We look for the biaxial strain in the (001) plane that brings the volume per atom of La2Se2O (P2_1/c) to 23.591 Å³ within 0.040 Å³, calculating with PBEsol in VASP. Within this protocol, a run can be made at each of -1.6, -0.8, 0, +0.8 and +1.6 %, and at no setting outside this list.

At 0 %, the starting point, the calculation gives 23.838 Å³.

The value so far is too high. Since stretching a crystal usually gives it more volume, the next run moves to -0.8 %, which gives 23.617 Å³. With this the target of 23.591 Å³ is met within the tolerance, and the search is complete.